## Control of the lattice parameter c of AlAs (wurtzite) by share of As replaced by P

This search seeks the share of As replaced by P at which the lattice parameter c of AlAs (wurtzite) equals 6.49 Å within 0.01 Å, computed with PET-OMat-S in UPET 0.3.1. Calculations are available only at 0, 25, 50, 75 and 100 %.

At 100 %, the result is 6.37 Å. Since the first run used an end setting and fell short, the remaining candidates lie on one side only. The next run, at 75 %, gives 6.43 Å.

A linear estimate from the last two runs points to about 50 %. We run the nearest setting, 50 %, and obtain 6.50 Å. This satisfies the tolerance, and the search is complete after three runs.

Runs are summarized below in the sequence in which they were carried out.

```
share replaced (%)  c (Å)
100                  6.37
75                   6.43
50                   6.50
```